Our target is a band gap of 1.54 eV, with a tolerance of 0.10 eV, somewhere among 14 crystals of space group C2/m. We calculate the candidates one by one with r2SCAN in VASP. Before these calculations, the structures had been relaxed with PBEsol. To guide the choice, here is the mean atomic mass of every candidate, known before the search.

```
candidate   mean atomic mass (u)
V3Se4                       67.0
Sr2HfSnN4                   66.1
Ni2CuO3                     38.2
Tl2TeO3                     97.4
FeRu                        78.5
CoPd                        82.7
Bi2P2S3                     82.3
Zn3SiGe2N6                  37.8
NiCu7                       62.9
AlGaCu2O4                   36.0
ScInO3                      41.6
Si3SnO8                     27.6
Y6ScAlN8                    44.8
KCrO2                       30.8
```

Among crystals of space group C2/m, a higher mean atomic mass has mostly gone with a smaller band gap in earlier results, and the search uses this to choose the next candidate. The search begins with NiCu7, whose band gap is 0.00 eV. Since the value is too low, we pick Ni2CuO3, whose mean atomic mass is lower at 38.2 u. The calculation gives 0.00 eV. That is too low, so the next candidate has a lower mean atomic mass: Si3SnO8, with 27.6 u. It gives 4.15 eV. A straight line through the last two results puts the target at a mean atomic mass of about 34.3 u. Of the candidates left, AlGaCu2O4 comes nearest (36.0 u), and it gives 1.79 eV. The linear estimate from the last two results is a mean atomic mass of about 36.9 u. We take Zn3SiGe2N6, the nearest candidate left with 37.8 u, and obtain 1.60 eV. Zn3SiGe2N6 meets the target with 1.60 eV, after five runs.